At which strain along [11-20] under uniaxial stress does the volume per atom of Si6SnC7 (R3m) reach 11.06 Å³, within 0.02 Å³? We answer this with calculations using PET-MAD-S 1.6 in UPET. Runs are available at -1.5, 0, +1.5 and +3 % and at no other settings.

A first calculation at 0 % yields 11.16 Å³. A value that is too high can be corrected with some basic physics: stretching a crystal usually gives it more volume. So we move to -1.5 %. This gives 11.05 Å³. This lies within the tolerance, so we are done. If we interpolate between our runs, the setting that gives exactly 11.06 Å³ is about -1.36 %.